A target surface energy among films with (11-20) faces

This search covers 9 films with (11-20) faces. The target is a surface energy of 0.484 J/m², within 0.080 J/m². PBEsol calculations in GPAW are run for one candidate at a time.

Earlier calculations give the mean nearest-neighbour distance for every candidate. The following table lists them.

| candidate | crystal structure | film | mean nearest-neighbour distance (Å) |
|---|---|---|---|
| Si3SnC4(11-20) | P3m1 | 6.4 Å | 1.8502 |
| AlBP2(11-20) | R3m | 8.8 Å | 2.0436 |
| Al3AsP2(11-20) | P3m1 | 3.9 Å | 2.3196 |
| AlGa2As3(11-20) | P3m1 | 4.0 Å | 2.4070 |
| TaSi2C3(11-20) | P3m1 | 4.2 Å | 1.7727 |
| CdHgTeS(11-20) | P3m1 | 4.4 Å | 2.5248 |
| ZrTaC2(11-20) | R-3m | 6.4 Å | 2.1176 |
| SnPbTeSe(11-20) | R3m | 8.7 Å | 2.8382 |
| LuCuIN(11-20) | P3m1 | 5.6 Å | 2.0994 |

Within films with (11-20) faces, the mean nearest-neighbour distances and surface energies from earlier results mostly move in opposite directions. A larger mean nearest-neighbour distance thus points to a lower surface energy. This guides which candidate is tried next. Candidate one is ZrTaC2(11-20). Its calculated surface energy is 3.584 J/m². This is too high. A crystal with a larger mean nearest-neighbour distance is next: CdHgTeS(11-20), with 2.5248 Å. It gives 0.168 J/m². A straight line through the last two results puts the target at a mean nearest-neighbour distance of about 2.4871 Å. Of the crystals left, AlGa2As3(11-20) comes nearest with 2.4070 Å, and it gives 0.599 J/m². The search does not find the wanted crystal. Its mean nearest-neighbour distance is expected between 2.4070 Å and 2.5248 Å, according to the results and the guiding rule. No untried candidate has a mean nearest-neighbour distance in that interval. The best result so far belongs to AlGa2As3(11-20), with 0.599 J/m². This conclusion rests on three runs in total.